Finding the shear strain between [001] and [110] at which AlSb (zinc blende) reaches a chosen phonon-limited hole mobility at 300 K

For AlSb (zinc blende), the question is what shear strain between [001] and [110] gives a phonon-limited hole mobility at 300 K of 1004 cm²/(V s), within 30 cm²/(V s). Runs at different settings were calculated in Quantum ESPRESSO with PBEsol. For the mobility, the bands were fitted to HSE06 in VASP, and the electron–phonon couplings come from a GGA in Quantum ESPRESSO. No settings other than 0, +1.8, +3.6 and +5.4 % can be used in the calculations.

At +5.4 %, the first calculation gives 1127 cm²/(V s).

Since the first result was too high and it came from the setting at the very end of the range, the search had to move in the only direction left. This led to +3.6 %, which gave 1012 cm²/(V s). Since this lies within the tolerance, no further runs are needed.